### Picking from crystals that contain ruthenium by density

The question now is which of 13 crystals that contain ruthenium has a density of 5.5 g/cm³, to within 0.3 g/cm³. I calculate the density with MACE-MPA-0 in MACE, one candidate at a time.

The following table gives the mean atomic mass of the candidates, which is known beforehand.

| candidate | mean atomic mass (u) |
|---|---|
| Ti5AlRuC3 (R3m) | 40.34 |
| CoPdRuSi6 (I4mm) | 48.33 |
| PtRu3 (Cu3Au type) | 124.57 |
| Al2CuRu (P4mm) | 54.64 |
| CaHfRu4Ge4 (C2/m) | 91.34 |
| Ru2SiO (P-6m2) | 61.56 |
| Al6NiPt2Ru3 (Cmmm) | 76.16 |
| CoNi2RuGe4 (Pm) | 70.99 |
| La4MnFeRu2Si4 (I-42m) | 81.74 |
| NbRuPb2O6 (P4/mmm) | 70.44 |
| NiPtRu2 (Cm) | 113.98 |
| IrRuSiGe (P4mm) | 98.50 |
| EuAl3Ru2 (P6/mmm) | 72.51 |

Earlier results for crystals that contain ruthenium show that those with a higher mean atomic mass mostly have a higher density. I use this to guide my choice.

My first choice is Al2CuRu, with a result of 6.8 g/cm³. Since the value lies above the target, I choose a crystal with a lower mean atomic mass. This is Ti5AlRuC3 (40.34 u), which gives 5.3 g/cm³. This is close enough to the target of 5.5 g/cm³, so I stop here with this crystal after two runs.